The aim is to find, among 13 films that contain selenium, one with an ionisation energy of 6.08 eV, within 0.06 eV. We calculate the ionisation energy for one candidate at a time with r2SCAN in VASP. Here is the band gap for each candidate, taken from earlier calculations.

```
candidate          crystal structure    film  band gap (eV)
LuAgSe2(001)              P2_12_12_1   6.7 Å           2.71
RbBSe3(001)                   P2_1/c   5.9 Å           1.87
Cd5Te4Se(100)                  I-4m2   9.1 Å           1.72
InCuSeS(010)                      Cc   4.0 Å           1.73
Cd2Hg3Te3Se2(010)                 Cm   6.9 Å           1.27
MgSe(001)                  rock salt  10.9 Å           2.67
MgZnSeS(11-20)                  P3m1   8.0 Å           3.18
Mg2Zn2SeS3(11-20)               P3m1   9.9 Å           3.03
BiAsSe(110)                     Pnma   5.2 Å           1.20
Ge4SnTe4Se(11-20)                R3m   6.3 Å           0.81
CdSe(10-10)                 wurtzite  14.9 Å           1.44
Mg4Se3S(11-20)                 P-6m2   4.5 Å           3.21
Cd3TeSe2(10-10)               P6_3mc  11.4 Å           1.28
```

For films that contain selenium, earlier results point to a rule: a larger band gap usually means a higher ionisation energy. That guides the choice of candidates. First up is Cd5Te4Se(100). Its ionisation energy comes out at 5.59 eV. The result is below the target, so the next candidate should have a larger band gap. MgSe(001), with 2.67 eV, comes out at 5.63 eV. Since that is too low, we pick MgZnSeS(11-20), whose band gap is larger at 3.18 eV. Its result is 6.37 eV. From the last two results, a straight line suggests a band gap of roughly 2.98 eV. We try Mg2Zn2SeS3(11-20) (3.03 eV), the nearest remaining, and get 6.09 eV. This is the crystal the search was after, found after four runs.